I looked for the pressure at which GaB5Sb3N3 (C2) has a density of 4.610 g/cm³, allowing 0.030 g/cm³ either way, and used PET-OMAD-S+D3(BJ) in UPET for every run. Runs can be done at 0, 1.5, 3 and 6 GPa and at no other setting.

I began with a run at 0 GPa and got 4.260 g/cm³.

The current value is too low. Pressure raises the density, so I chose 3 GPa as the next setting. It gave 4.615 g/cm³.

Since this lies within the tolerance, no further runs were needed. The search took two runs in total.